At which pressure does the change in volume per atom of BaTiO3 (cubic perovskite) come to -4.420 %, within 0.300 %? To answer this, LDA calculations are run in Quantum ESPRESSO 7.5 at several settings. No run can be made at settings other than 4, 8, 12 and 16 GPa.

The first run, at 4 GPa, gives -1.914 %. The first run used the setting at one end of the available range, and its result was too high. Only settings on one side of it remain, so the next run uses 12 GPa, which gives -5.284 %.

Since the results at 4 GPa and 12 GPa lie on either side of the target, the next run is placed between them, at 8 GPa. It gives -3.700 %. At this point the search stops with no match. The results for 8 GPa and 12 GPa enclose the target of -4.420 %, but both lie outside the tolerance, and no setting exists between them. The closest result belongs to 8 GPa, which gives -3.700 %. A straight line through the two results meets the target at about 9.8 GPa.